## Finding the right pressure for a chosen volume per atom in HfTiO4 (P-4m2)

We look for the pressure that gives HfTiO4 (P-4m2) a volume per atom of 9.88 Å³, within 0.03 Å³. Each run is an LDA calculation in VASP. Runs were possible at a fixed set of settings only. These were 0, 3, 6, 9 and 12 GPa.

At 12 GPa, the calculation gives 9.48 Å³. It is known that pressure lowers the volume per atom. With the value too low, the search turns to 9 GPa. The result there is 9.59 Å³.

Fitting a straight line to the last two runs gives about 1.1 GPa. So the next run is at 0 GPa. It gives 9.96 Å³. A linear estimate puts the target at roughly 1.9 GPa. We try 3 GPa, the nearest setting, and get 9.83 Å³. Between 0 GPa and 3 GPa there are no other settings to try. Their results fall on either side of 9.88 Å³, but neither is close enough. The nearer one is 3 GPa, which gives 9.83 Å³. A straight line between the two results crosses the target at about 1.8 GPa.